**Setting the net spin moment per atom of Mn6GeSnC2 (P4/mmm) through adjustment of the strain along [001] under uniaxial stress**

The question addressed here is which strain along [001] under uniaxial stress gives Mn6GeSnC2 (P4/mmm) a net spin moment per atom of 0.664 μB, to within 0.008 μB. Runs are carried out with PBE in GPAW. It should be borne in mind that the workflow permits runs at 0, +1, +2 and +3 % alone.

A first calculation at +2 % returns 0.685 μB. The value is too high. With only one point there is no indication of direction, so a second run follows at +3 %, giving 0.756 μB.

The change was in the wrong direction. A run on the opposite side, at +1 %, gives 0.646 μB. Linear interpolation between the results for +1 % and +2 % reaches the target of 0.664 μB at about +1.5 %, which is not an available setting. Neither neighbour lies within tolerance, and the nearer result is that of +1 %, at 0.646 μB.

A summary of the runs, in the order in which they were undertaken, is given in the following table.

| strain (%) | net moment per atom (μB) |
|---|---|
| 2 | 0.685 |
| 3 | 0.756 |
| 1 | 0.646 |